The search looks for the biaxial strain in the (010) plane that brings the strain normal to the plane of WMoSi4 (P2) to -0.44 % within 0.08 %, using PBEsol calculations in VASP. Calculations can be run at -1.6, -0.8, +0.8 and +1.6 % and at no other settings.

Run 1 at -0.8 %: 0.41 %. The current value is too high. Since a crystal that is stretched in a plane usually gets thinner across it, the next run uses +1.6 %, which gives -0.77 %. The last two runs give a linear estimate of about +0.93 %, so the next run is at +0.8 %, the nearest available setting. It gives -0.39 %. That is close enough to -0.44 %, and no further runs are made.